For Al6GaN7 (R3m), we seek the biaxial strain in the (0001) plane at which the strain normal to the plane comes to 0.412 % within 0.040 %, using PBEsol calculations in VASP. Calculations are available only at -1, -0.5, +0.5 and +1 %, so the answer must be chosen from these settings.

At +1 %, the starting point, the result is -0.378 %.

Because a crystal that is stretched in a plane usually gets thinner across it, a value that is too low calls for a move to +0.5 %. That setting gives -0.190 %.

A linear estimate from the last two results puts the target at about -1.10 %, so the run is made at -1 %, the closest setting available, and gives 0.386 %.

With this result inside the tolerance, the search stops.